Here the search runs over 10 crystals of space group Cm that contain chlorine, seeking a volume per atom of 22.300 Å³ within 0.400 Å³. We compute one candidate at a time, with PBE+D3(BJ) in the unnamed plane-wave code. The mean atomic mass is already known for every candidate and is listed below.

```
candidate     mean atomic mass (u)
SnTeICl                      102.2
SnSeICl                       90.0
Ta2Br5Cl3                     86.8
Zr2CdHgP3Cl3                  69.5
Cd3Br5Cl                      85.8
VBrCl                         55.4
Nb2Br5Cl3                     69.2
Nb2Br7Cl                      78.1
BiSbCl                       122.1
CdBrCl                        75.9
```

Among crystals of space group Cm that contain chlorine, a higher mean atomic mass has mostly gone together with a larger volume per atom in earlier results, and we use this to choose.

The first candidate is Ta2Br5Cl3, with a volume per atom of 27.359 Å³. That is too high, so next we take a crystal with a lower mean atomic mass: Nb2Br5Cl3, whose mean atomic mass is 69.2 u. It gives 27.311 Å³. Too high. The next candidate, VBrCl, has a lower mean atomic mass (55.4 u) and gives 22.247 Å³. This result is within the tolerance of the target value, so the search stops, having needed three runs.